Using VASP 6.6.1 with PBE, we calculate the density of 14 crystals with the rock-salt structure, one at a time, until one reaches 2.6 g/cm³ within 0.4 g/cm³.

The table below gives the known mean atomic mass of every candidate.

```
candidate,mean atomic mass (u)
AgBr,93.9
PtC,103.5
TiSn,83.3
VBe,30.0
PbB,109.0
AgCl,71.7
AgI,117.4
GaSn,94.2
CaF,29.5
LaB,74.9
HgW,192.2
TbMo,127.4
VSi,39.5
ErS,99.7
```

In earlier results for crystals with the rock-salt structure, candidates with a higher mean atomic mass were mostly those with a higher density. This informs which one we try next.

The first result, for GaSn, is 6.4 g/cm³. To bring the value down, the search moves to a lower mean atomic mass and takes VSi (39.5 u), which gives 4.5 g/cm³. The result is above the target. Next is CaF, with a lower mean atomic mass of 29.5 u, giving 2.6 g/cm³. The search ends here, since this crystal is the one that matches 2.6 g/cm³.